**Screening crystals that contain ruthenium by density**

Which of these 11 crystals that contain ruthenium has a density of 6.5 g/cm³, within 0.2 g/cm³? I calculate the density one candidate at a time, with RPBE in GPAW 26.7.0. The mean atomic mass is known in advance for all candidates:

```
candidate	structure	mean atomic mass (u)
ZrRu	CsCl type	96.1
RuMo3	Fm-3m	97.2
TiRu	CsCl type	74.5
PdRuGe2	Pmn2_1	88.2
NbAlRu2	Heusler	80.5
RuAs2	Pnnm	83.6
BaRu2P2	I4/mmm	80.3
Ru3Mo	Fm-3m	99.8
TiAlAgRu	I-4m2	70.9
RuMo	CsCl type	98.5
Al4Co3Ru	Im-3m	48.2
```

Previous results for crystals that contain ruthenium link mean atomic mass and density. Those with a higher mean atomic mass mostly have a higher density, and I choose on that basis.

The first calculation, for TiAlAgRu, gives 7.5 g/cm³. Too high. Moving to a lower mean atomic mass, the next choice is Al4Co3Ru (48.2 u), which yields 6.4 g/cm³. That matches 6.5 g/cm³, so the search ends here.